**Target volume per atom within a set of crystals that contain hafnium**

Among 10 crystals that contain hafnium, one is sought whose volume per atom equals 19.67 Å³ to within 0.40 Å³. Calculations with PBE in CP2K 2026.2 are made for a single candidate at a time. Each candidate's mean atomic mass is known beforehand and is given in the table below.

```
candidate,structure,mean atomic mass (u)
ZrHfSe4,I4_1/a,98
HfAl,Cmcm,103
HfNbC2,R-3m,74
HfSeSN2,I-4m2,64
Hf2Ge,I4/mcm,143
ZrHf3S8,C2/m,74
HfSi2GeO8,P1,36
Hf5P4C,R-3m,103
Hf3As2S3,P-62m,98
SrZrHfSnO6,R3m,57
```

Among crystals that contain hafnium, a higher mean atomic mass has mostly gone with a larger volume per atom in earlier results. This trend is used to choose which candidate to try.

The search starts with HfAl, which gives 19.03 Å³. With the value below the target, a candidate with a higher mean atomic mass is needed, and Hf2Ge (143 u) gives 19.49 Å³. That matches the target of 19.67 Å³ to within tolerance, so this crystal is the one sought, found after two runs.